We look for a degree of spin polarisation near the Fermi level of 47 %, within 2 %, among 13 crystals that contain copper, calculating one candidate at a time with PBE in SIESTA. The table below lists the mean nearest-neighbour distance of every candidate, taken from earlier calculations.

```
candidate          mean nearest-neighbour distance (Å)
CoCu4Ag (Pm)                                    2.5457
Ni2CuPt (P-6m2)                                 2.5585
CoCuPt (P3m1)                                   2.5704
CoCu2 (CdI2 type)                               2.5146
Co2Cu2Ru (I4/mmm)                               2.4937
MnCuPt (P3m1)                                   2.6288
Cu3Ru (Fm-3m)                                   2.5449
Co2Cu (P4/mmm)                                  2.3760
CoNiCuPt (Pmmm)                                 2.5935
MgCuO2 (R-3m)                                   2.1324
YCoCu (Imma)                                    2.6899
Co5CuSn2 (Pmm2)                                 2.5402
Co2NiCu (I4/mmm)                                2.4575
```

Among crystals that contain copper, a larger mean nearest-neighbour distance mostly goes with a lower degree of spin polarisation near the Fermi level, according to earlier results. This helps us choose. The first candidate is Co2Cu, with a degree of spin polarisation near the Fermi level of 81 %. To come down, we choose MnCuPt, whose mean nearest-neighbour distance is larger, at 2.6288 Å. Its result is 46 %. So this is the crystal we wanted, found after two runs.